The aim is the biaxial strain in the (0001) plane at which GaInSe2 (P-6m2) has a band gap of 0.78 eV, within 0.03 eV. Runs with r2SCAN+D3(BJ) in VASP 6.6.1 are used to find it. The available settings are limited to -1.6, -0.8, 0, +0.8 and +1.6 %.

The run at 0 % comes first and gives 1.01 eV. Since the value is too high and its trend unknown, the next run goes to +1.6 % and gives 0.69 eV.

A linear estimate from the last two results puts the target near +1.15 %. The closest setting is +0.8 %, which gives 0.86 eV. Settings +0.8 % and +1.6 % are neighbours, and the target of 0.78 eV lies between their results. Neither result falls within the tolerance. The closest is +0.8 %, with 0.86 eV. A linear interpolation between the two reaches the target at about +1.18 %.